**Tuning the mean nearest-neighbour distance of YSc4N5 (R-3m) by biaxial strain in the (0001) plane**

We seek the biaxial strain in the (0001) plane for which the mean nearest-neighbour distance of YSc4N5 (R-3m) equals 2.2450 Å within 0.0030 Å. The calculations are done with PET-OMAD-S using UPET 0.3.1. Runs were possible only at the settings -4.5, -3, -1.5 and 0 %.

The starting point is -3 %. It gives 2.2274 Å. The value obtained so far is too low. Since stretching a crystal usually moves its atoms apart, the search moves to -1.5 %. This run gives 2.2456 Å. The result falls within the tolerance. In total, the search took two runs.